The question is at which pressure the lattice parameter c of VMoSe3S (P3m1) comes to 11.991 Å to within 0.020 Å. It is answered by calculations with PBE+D3(BJ) in VASP. The protocol allows calculations at 0, 1, 2 and 3 GPa and at no intermediate or further settings.

An initial run at 0 GPa returns 12.377 Å. The current result is too high. It is known that pressure usually shortens the lattice parameters, so the search moves to 1 GPa, where the value is 12.220 Å. Drawing a straight line through the two latest results puts the target near 2.5 GPa, so the next run is at 2 GPa. It gives 12.095 Å. On a linear estimate the target lies at about 2.8 GPa. Of the settings available, 3 GPa is nearest. It gives 11.989 Å. This meets the target of 11.991 Å: at 3 GPa the result is 11.989 Å, after four runs in all.